This entry identifies which of 14 crystals of two elements has a maximum zone-centre phonon frequency without LO shift of 131 cm⁻¹, within 20 cm⁻¹. It calculates the maximum zone-centre phonon frequency without LO shift for one candidate at a time with PBE+D3 in CP2K.

Earlier calculations give the volume per atom of each candidate, as the following table lists.

```
candidate           volume per atom (Å³)
GaSb (zinc blende)                29.628
SiGe9 (I-4m2)                     23.459
PbO (P4/nmm)                      21.175
BAs (zinc blende)                 13.784
InN (wurtzite)                    16.028
LaS (rock salt)                   24.994
CdAg (CsCl type)                  19.407
AlAs (wurtzite)                   23.194
LiAg (CsCl type)                  14.873
InAs (zinc blende)                29.124
CdTe (wurtzite)                   35.347
Ba2O3 (I4_1md)                    19.648
LiCl (wurtzite)                   20.088
GaN (zinc blende)                 11.714
```

For crystals of two elements, earlier results link a larger volume per atom to a lower maximum zone-centre phonon frequency without LO shift in most cases. The choice of the next candidate follows this trend.

The search starts with Ba2O3, whose maximum zone-centre phonon frequency without LO shift comes out at 845 cm⁻¹. The value is too high, so GaSb, with a larger volume per atom of 29.628 Å³, comes next and gives 222 cm⁻¹. Too high. A candidate with a larger volume per atom follows, namely CdTe at 35.347 Å³, and yields 146 cm⁻¹. This crystal is the one the search looks for, so the search stops here.